Here we search 17 crystals of space group P4/mmm for one with a maximum zone-centre phonon frequency without LO shift of 198 cm⁻¹, accepting a deviation of 20 cm⁻¹. The calculations, made one candidate at a time, use PET-OMAD-S in UPET. Before we begin, it is helpful to see the mean nearest-neighbour distance of each candidate. The values in the table come from earlier calculations.

<table>
<tr><th>candidate</th><th>mean nearest-neighbour distance (Å)</th></tr>
<tr><td>LaZnPt2</td><td>2.8099</td></tr>
<tr><td>YScGa2N4</td><td>2.1782</td></tr>
<tr><td>Cu2AgPd</td><td>2.6367</td></tr>
<tr><td>In2Pt8Sb</td><td>2.7539</td></tr>
<tr><td>ZrAlCN</td><td>2.2061</td></tr>
<tr><td>Co2NiSi3</td><td>2.3861</td></tr>
<tr><td>LaSc2S4I</td><td>2.5876</td></tr>
<tr><td>ZnSnSe2</td><td>2.8020</td></tr>
<tr><td>TaMo3</td><td>2.7291</td></tr>
<tr><td>SrLi4Se2I2</td><td>2.6786</td></tr>
<tr><td>Y6SiPbC2</td><td>2.5947</td></tr>
<tr><td>Cs2GaTlCl6</td><td>2.7869</td></tr>
<tr><td>HfTiN2</td><td>2.1819</td></tr>
<tr><td>WMo3</td><td>2.7146</td></tr>
<tr><td>NaLiSc2Se4</td><td>2.6656</td></tr>
<tr><td>Cs2InAgI6</td><td>3.1204</td></tr>
<tr><td>Ga2CuIr</td><td>2.5962</td></tr>
</table>

Within crystals of space group P4/mmm, earlier results show that the maximum zone-centre phonon frequency without LO shift is mostly lower when the mean nearest-neighbour distance is larger. This observation guides the choice that follows.

1. We begin with Y6SiPbC2. Its maximum zone-centre phonon frequency without LO shift comes out as 509 cm⁻¹.
2. This is too high, so we next choose a crystal with a larger mean nearest-neighbour distance: Cs2InAgI6, whose mean nearest-neighbour distance is 3.1204 Å. It gives 157 cm⁻¹.
3. Since the value is too low, the next candidate should have a smaller mean nearest-neighbour distance. We take LaZnPt2 (2.8099 Å) and find 157 cm⁻¹.
4. This is too low, so we next choose a crystal with a smaller mean nearest-neighbour distance: In2Pt8Sb, whose mean nearest-neighbour distance is 2.7539 Å. It gives 204 cm⁻¹.

Since the value lies within the tolerance, this is the crystal we set out to find. In total the search required four runs.